Dependence of the volume per atom of Ga2InAs3 (I-4m2) on biaxial strain in the (001) plane

At what biaxial strain in the (001) plane does the volume per atom of Ga2InAs3 (I-4m2) reach 24.631 Å³ within 0.040 Å³? Runs with PBEsol in GPAW 26.7.0 settle this. Calculations are available only at -1.2, 0, +1.2 and +2.4 %, so the answer must be chosen from these settings.

Starting at +2.4 % gives 25.205 Å³.

The value so far is too high. Since stretching a crystal usually gives it more volume, the next run uses 0 %, which gives 24.645 Å³. With this result inside the tolerance, the search stops.